At which biaxial strain in the (0001) plane does the maximum zone-centre phonon frequency without LO shift of SiC (wurtzite) reach 814 cm⁻¹, within 1 cm⁻¹? Answered by PET-OMat-S calculations in UPET. Only -0.75, 0, +0.75 and +1.5 % are available as settings.

Run 1, at 0 %, gives 806 cm⁻¹. The result is too low. To find the direction, a run at +0.75 % follows: 798 cm⁻¹.

A straight line through the last two runs reaches the target near −0.75 %. The nearest available setting is −0.75 %, which gives 814 cm⁻¹. That meets the target of 814 cm⁻¹ within tolerance after three runs. Search complete.